Let's find, for SiGeO4 (Cmmm), the strain along [100] under uniaxial stress at which the minimum direct gap is 2.413 eV, allowing 0.009 eV either way. The calculations are done with PBEsol+D3 in PySCF. For the structures, we used ones already relaxed with PBE, a separate method from the one used here. Here the choice is fixed in advance: a run is possible at -2.4, -1.2, 0, +1.2 and +2.4 % and at no other setting.

First we try +2.4 %, which gives 2.394 eV. Because the first run used an extreme setting and undershot, every remaining candidate lies on the same side. Next up is +1.2 %, and it comes out at 2.439 eV. Here the target, 2.413 eV, is bracketed by +1.2 % and +2.4 %, and there is nothing available in between. Neither result is close enough. +2.4 % comes nearest, at 2.394 eV. Interpolating linearly, the target would sit at roughly +1.9 %.